# Finding a suitable ionisation energy among films with (100) faces

This page records a search among 10 films with (100) faces for an ionisation energy of 5.342 eV (tolerance 0.100 eV). Each candidate was calculated individually with SCAN as implemented in VASP. The crystal structures used here had previously been relaxed with r2SCAN. The band gap of each candidate is known from earlier calculations and is listed in the table below.

| candidate | crystal structure | film | band gap (eV) |
|---|---|---|---|
| MgTaNbO6(100) | P-42_1m | 9.5 Å | 3.22 |
| YScN2(100) | P4/nmm | 10.1 Å | 0.86 |
| GaAlAs2(100) | Pmn2_1 | 4.0 Å | 2.01 |
| Ba2SnPbO6(100) | I4/m | 11.8 Å | 0.48 |
| Al5AsP4(100) | Imm2 | 7.8 Å | 1.73 |
| Sr2TaGaO6(100) | I4/m | 11.1 Å | 3.69 |
| SiGeO4(100) | Cmmm | 15.2 Å | 3.46 |
| Cd3SeS2(100) | Imm2 | 8.4 Å | 1.92 |
| RbAuI3(100) | C2/m | 11.7 Å | 0.95 |
| Al2BAsP2(100) | Imm2 | 7.3 Å | 1.23 |

For films with (100) faces, earlier results indicate that the ionisation energy is mostly higher where the band gap is larger. The choice of candidates follows this tendency.

The value obtained for MgTaNbO6(100), the starting candidate, is 8.306 eV. As the result exceeds the target, the search moves to a smaller band gap. The next candidate, RbAuI3(100) (0.95 eV), yields 5.287 eV. The result falls within the tolerance, so this crystal is the one that was looked for, and the search ends after two runs.